Candidates: 8 crystals that contain manganese. Target formation energy: -0.6637 eV/atom, within 0.0900 eV/atom. Method: PBE in Quantum ESPRESSO, one candidate at a time. Earlier calculations supply the mean nearest-neighbour distance for each candidate. The table below gives them.

```
candidate,structure,mean nearest-neighbour distance (Å)
MnFeNi6,Fm-3m,2.514
Ca2TiMnO6,P4/mmm,2.044
Mn2CoNi,Pmmm,2.490
MnCo7,Cmm2,2.467
MnCdS2,I-42d,2.433
YMn2O4,R-3m,2.074
MnNi4Cu3,I4/mmm,2.519
Mn6InGeC2,P4/mmm,2.080
```

Among crystals that contain manganese, a larger mean nearest-neighbour distance mostly goes with a higher formation energy. Earlier results show this. The choice of candidate follows it.

The first candidate is MnFeNi6. Its formation energy comes out at -0.1164 eV/atom. The result is too high. Next is MnCdS2, with a smaller mean nearest-neighbour distance (2.433 Å). It gives -0.6505 eV/atom. This crystal fits the requirement. No further candidates are needed.